## Finding the pressure that gives Ge2Sb2Te5 (P-3m1) a target mean nearest-neighbour distance

We look for the pressure that brings the mean nearest-neighbour distance of Ge2Sb2Te5 (P-3m1) to 2.9786 Å, allowing a deviation of 0.0030 Å. Each run uses rev-vdW-DF2 in Quantum ESPRESSO. Calculations can only be carried out at the following settings: 0, 1.5, 3 and 4.5 GPa.

Starting at 0 GPa, we obtain 3.0005 Å.

The value so far is too high. Since pressure usually brings the atoms closer together, the next setting to try is 1.5 GPa, which gives 2.9784 Å.

This meets the target of 2.9786 Å within the tolerance, and the search ends.

The exact value of 2.9786 Å would lie at about 1.49 GPa, by interpolation between the runs.